For MgO (rock salt), the question is which biaxial strain in the (110) plane gives a band gap of 6.60 eV, with a tolerance of 0.02 eV. The runs use HSE06@PBE in GPAW 26.7.0. Structural relaxation was done beforehand with PBEsol, a different method from that of the calculations themselves. Calculations are available only at -0.8, 0, +0.8 and +1.6 %.

The calculation at 0 %, the first in the series, gives 6.52 eV.

As the value falls short of the target and the direction is not yet known, the next run is at -0.8 %. It gives 6.60 eV. The run at -0.8 % gives 6.60 eV, which meets the target of 6.60 eV. This ends the search after two runs.